## Searching point defects in crystals that contain hafnium for a chosen change in volume per atom

Which of 11 point defects in crystals that contain hafnium gives a change in volume per atom of -3.18 %? We accept results within 0.05 %. Calculations use rev-vdW-DF2 in VASP 6.6.1, one candidate at a time. Earlier calculations cover the distance to the site's neighbours of each candidate. The values are collected in this table.

| candidate | crystal structure | defect | mean distance to neighbours (Å) |
|---|---|---|---|
| ZrHf2Te2Se4 | P3m1 | P-doped, cell of 36 atoms | 2.559 |
| ZrHfSe2S2 | P-3m1 | V-doped, cell of 24 atoms | 2.455 |
| ZrHf3Se5S3 | Cm | Cl-doped, cell of 24 atoms | 2.663 |
| HfPtTe2S2 | Pm | P-doped, cell of 24 atoms | 2.495 |
| HfTiS4 | P3m1 | In-doped, cell of 24 atoms | 2.608 |
| Hf2TiS6 | P-3m1 | 12.5% In | 2.607 |
| HfS2 | CdI2 type | P-doped, cell of 27 atoms | 2.564 |
| ZrHfTeSe3 | P3m1 | S-doped, cell of 24 atoms | 2.542 |
| Hf3SeS5 | P3m1 | Sc-doped, cell of 36 atoms | 2.623 |
| ZrHf4S10 | C2/m | 10% As | 2.718 |
| ZrHf2Se3S3 | P3m1 | Cl-doped, cell of 36 atoms | 2.677 |

We pick candidates using earlier results for point defects in crystals that contain hafnium. In that group, distances to the site's neighbours and changes in volume per atom mostly rise together.

1. Candidate 1 is Hf2TiS6 with 12.5% In. It gives -0.27 %.
2. The result is above the target. The next candidate should have a smaller distance to the site's neighbours. We take V-doped ZrHfSe2S2, whose distance to the site's neighbours is 2.455 Å, and get -3.19 %.

This crystal meets the target of -3.18 % within the tolerance. We stop here, after two runs.